This search looked for a crystal among 9 crystals of space group C2 that contain nitrogen whose minimum direct gap was 2.781 eV to within 0.040 eV. Each candidate was calculated separately with PBEsol in VASP 6.6.1. For each candidate, mean nearest-neighbour distance was available from earlier calculations and is shown here.

\begin{tabular}{lr}
\hline
candidate & mean nearest-neighbour distance (Å) \\
\hline
Si3Sn3N8 & 1.8010 \\
YSc2Ga3N6 & 2.1254 \\
Sc2GaInB2N6 & 1.7007 \\
Y2ScIn3N6 & 2.3021 \\
YSc2Al3N6 & 2.0759 \\
YSc2B3N6 & 1.5453 \\
NaLi2AgH8N4 & 1.3079 \\
B5Sb2AsN2 & 1.7845 \\
YSc2In3N6 & 2.2711 \\
\hline
\end{tabular}

Among crystals of space group C2 that contain nitrogen, a larger mean nearest-neighbour distance had mostly gone with a smaller minimum direct gap in earlier results, and the choice was guided by this.

For the first candidate, Si3Sn3N8, the calculated minimum direct gap was 1.404 eV. To bring the value up toward the target, YSc2B3N6 was taken next for its smaller mean nearest-neighbour distance of 1.5453 Å. The result was 2.280 eV. A straight line through the last two results gave about 1.3991 Å for the mean nearest-neighbour distance at the target. The candidate left closest to this was NaLi2AgH8N4, at 1.3079 Å, and it gave 2.759 eV. This crystal was accepted as the one sought, which ended the search.